The search concerned Ta2GaC (P6_3/mmc): at which pressure would its density be 13.47 g/cm³, within 0.04 g/cm³? It was carried out with PBEsol in the unnamed code. Only the settings -2, -1, 0, 0.3, 0.7, 1.5, 3, 5 and 10 GPa were open to calculation.

The value obtained in the first run, at 0 GPa, was 13.17 g/cm³. The current result was too low. As pressure raises the density, the setting was moved to 0.3 GPa, where the value came out at 13.19 g/cm³. The last two runs, joined by a straight line, pointed to about 4.50 GPa. The next run was therefore made at 5 GPa, the nearest setting available, and gave 13.47 g/cm³. This result met the target of 13.47 g/cm³ within the tolerance, which ended the search after three runs.

The entries in the table below follow the sequence in which the calculations were performed.

```
pressure (GPa)  density (g/cm³)
0                         13.17
0.3                       13.19
5                         13.47
```